This search aims to identify, among 10 crystals that contain nitrogen, one whose band gap equals 1.76 eV within 0.10 eV. The band gap of each candidate is computed individually with LDA in GPAW. Prior to these calculations, the structures had been relaxed with rev-vdW-DF2.

The candidates are listed below together with their mean atomic mass, which is known in advance.

| candidate | structure | mean atomic mass (u) |
|---|---|---|
| B2PN | C2/m | 16.65 |
| CaInH2N | P-6m2 | 34.18 |
| Ag2C2SN2O | Pm | 39.48 |
| Al2In2AsN3 | P3m1 | 50.07 |
| AlB3N4 | C2/m | 14.43 |
| AlB2N3 | Fmm2 | 15.10 |
| As4IN | P3m1 | 73.43 |
| B2SbN3 | P6_3/mmc | 30.90 |
| BN | wurtzite | 12.41 |
| AlN | P6_3/mmc | 20.49 |

Earlier results for crystals that contain nitrogen show that those with a higher mean atomic mass mostly have a smaller band gap. This guides the choice of candidates. The first crystal taken up is AlB3N4, and its band gap is found to be 2.69 eV. Because the result lies above the target, the choice falls on a crystal with a higher mean atomic mass, namely B2SbN3 (30.90 u). The calculated value is 0.00 eV. Joining the last two results by a straight line places the target near a mean atomic mass of 20.12 u. Among the candidates left, AlN (20.49 u) is the closest, and its calculation yields 1.79 eV. With this result inside the tolerance, the search identifies this crystal as the one sought.